Calculations with PBE in VASP are used to find the biaxial strain in its plane that brings the film height of InBiPBr (single layer) to 4.965 Å within 0.009 Å. Only the following settings can be evaluated: 0, +1, +2 and +4 %.

At 0 %, the initial run gives 5.017 Å. The first run used the setting at one end of the available range, and its result was too high. Only settings on one side therefore remain, and the next run uses +1 %. It gives 4.965 Å. The result is close enough to the target, and the search stops after two runs.